Among 11 crystals that contain carbon, I looked for one with a band gap of 1.884 eV, within 0.200 eV, calculating one at a time with r2SCAN+D3(BJ) in VASP 6.6.1. For the geometries, I used structures relaxed with PBE.

Below is the mean atomic mass of each candidate, which was known beforehand.

```
candidate	mean atomic mass (u)
SrLi4TeC (R3m)	36.43
Si2GeC (Cm)	35.20
In2CS (R3m)	68.43
K2CO3 (C2/c)	23.03
Al2CS (R3m)	24.51
GeSn3C2 (I-4m2)	75.46
SnC (zinc blende)	65.36
In6Te2C3S (Cm)	84.35
Ca2SiCO6 (R32)	21.62
CaCO3 (Pnma)	20.02
GePb2C (Cm)	124.76
```

Earlier results for crystals that contain carbon show that those with a higher mean atomic mass mostly have a smaller band gap, so I used that to guide the choice.

1. I started with Al2CS, which gave 1.240 eV.
2. The value was below the target. Going to a lower mean atomic mass meant CaCO3, at 20.02 u, which gave 5.366 eV.
3. Too high, so I picked K2CO3, whose mean atomic mass of 23.03 u is higher. Its result was 4.306 eV.

Unfortunately, the search ended without finding it. What the results and the search rule point to is a mean atomic mass between 23.03 u and 24.51 u, and there is no untested candidate left in that range. The closest value was that of Al2CS, at 1.240 eV.